PBEsol calculations in VASP are used to identify, among 14 indium-doped crystals, a crystal whose maximum gap near the Fermi level equals 1.88 eV within 0.10 eV. One candidate is calculated at a time. Values of the distance to the site's neighbours from earlier calculations are given below for all candidates.

```
candidate   crystal structure                      defect  mean distance to neighbours (Å)
Si3GeO8                  Pmmm  In-doped, cell of 48 atoms                             2.05
ZnSiO3                    R3m  In-doped, cell of 35 atoms                             2.17
Y2AlGaO6                   R3  In-doped, cell of 40 atoms                             2.23
Al4GaN5                   R3m  In-doped, cell of 40 atoms                             2.08
ZnAg2SnTe4                I-4  In-doped, cell of 32 atoms                             2.80
MgZnSiO4           I2_12_12_1  In-doped, cell of 28 atoms                             2.18
BAs               zinc blende  In-doped, cell of 54 atoms                             2.40
Al2SiO5                  Pnma  In-doped, cell of 32 atoms                             1.99
Mg2Cd3Te5                 R3m  In-doped, cell of 30 atoms                             2.92
Zn2CdSeS2                P3m1  In-doped, cell of 24 atoms                             2.62
Hf3Sn3N8                 R-3m  In-doped, cell of 28 atoms                             2.27
Cu2ZnSnS4                 I-4  In-doped, cell of 32 atoms                             2.46
Al2AsP                    R3m  In-doped, cell of 28 atoms                             2.56
Mg3ZnGe2O8               R-3m  In-doped, cell of 28 atoms                             2.03
```

Among indium-doped crystals, a smaller maximum gap near the Fermi level has mostly been found together with a larger distance to the site's neighbours in earlier work. The selection is guided accordingly. The search begins with In-doped Mg3ZnGe2O8, for which a maximum gap near the Fermi level of 2.01 eV is calculated. A larger distance to the site's neighbours is sought next because the value is too high, and In-doped Si3GeO8, with a distance to the site's neighbours of 2.05 Å, gives 3.48 eV. The result for In-doped Si3GeO8 moves away from the target, contrary to the rule of thumb, indicating that distance to the site's neighbours alone does not determine the outcome. The search is continued. As the result is too high, In-doped BAs is calculated next, its distance to the site's neighbours of 2.40 Å being larger. It yields 0.88 eV. From a straight line through the two most recent results, a distance to the site's neighbours of about 2.27 Å is expected to meet the target. In-doped Hf3Sn3N8 (2.27 Å) comes closest among those left and gives 0.22 eV. For In-doped Hf3Sn3N8, the deviation from the target increases rather than decreases, which shows that the distance to the site's neighbours is not all that matters. The search proceeds. As the result is too low, In-doped Al4GaN5 is calculated next, its distance to the site's neighbours of 2.08 Å being smaller. It yields 2.56 eV. A linear estimate from the last two results puts the target near a distance to the site's neighbours of 2.14 Å. The nearest remaining candidate, In-doped ZnSiO3, with 2.17 Å, yields 1.87 eV. The target of 1.88 eV is thus met by this crystal, and no further candidates were examined.